**Finding the biaxial strain in the (100) plane that gives Si3GeO8 (C2/m) a chosen minimum direct gap**

Which biaxial strain in the (100) plane gives Si3GeO8 (C2/m) a minimum direct gap of 3.814 eV? The tolerance is 0.020 eV. Runs with revPBE+D3(BJ) in GPAW 26.7.0 settle this. The structures used here come from an earlier relaxation with PBEsol. Each run must use one of the settings -1, -0.5, 0, +0.5 and +1 %.

Starting at 0 % gives a value of 3.727 eV. The value is too low. One run gives no direction. The second run, at -0.5 %, yields 3.827 eV. The tolerance is met. The search is complete after two runs.